For SnSe (single layer), we seek the biaxial strain in its plane at which the minimum direct gap comes to 1.30 eV within 0.02 eV, using HSE06@PBE calculations in GPAW 26.7.0. The crystal structures had been relaxed beforehand with PBE. Calculations are available only at -2, -1, +1 and +2 %, so the answer must be chosen from these settings.

In the first run, at +1 %, the value obtained is 1.45 eV.

The result lies above the target, but one run cannot tell which way the setting should move. A run at +2 % gives 1.54 eV.

The last two points, joined by a straight line, meet the target at roughly -0.7 %. The closest available setting is -1 %, with a result of 1.30 eV.

The result is within the tolerance, which ends the search after three runs.